**Screening sheets that contain selenium for a chosen value of minimum direct gap**

This entry records a search among 16 sheets that contain selenium for a minimum direct gap of 2.48 eV, within 0.08 eV. I run r2SCAN+D3(BJ) in the unnamed plane-wave code for one candidate at a time. From earlier calculations I already have the mean nearest-neighbour distance for every candidate, listed below.

```
candidate             form  mean nearest-neighbour distance (Å)
PtSn2Se2S4        2 layers                                 2.48
SiSeS             3 layers                                 2.37
Ga4Se3S       single layer                                 2.41
Sn3Se5S           2 layers                                 2.66
GaInSe2           3 layers                                 2.51
SbSe2             4 layers                                 2.51
InSbTe2Se         2 layers                                 2.92
MgPSe3            3 layers                                 2.30
Ga3In3Te4Se2      2 layers                                 2.61
Hf3SnSe2S6    single layer                                 2.57
W2MoSeS5          2 layers                                 2.41
WMoSe3S           2 layers                                 2.47
WMoSe2S2          5 layers                                 2.44
ScBiTeSe2     single layer                                 2.83
Hf2TiSe4S2        2 layers                                 2.55
Ga3In3TeSe5       2 layers                                 2.52
```

For sheets that contain selenium, earlier results suggest that the minimum direct gap is mostly smaller when the mean nearest-neighbour distance is larger. I pick the next candidate with this in mind.

Starting with SbSe2, I obtain a minimum direct gap of 1.21 eV. The value falls short, so the next candidate is MgPSe3, with the smaller mean nearest-neighbour distance of 2.30 Å. I get 2.44 eV. The result is close enough to 2.48 eV, which makes this the crystal I was after.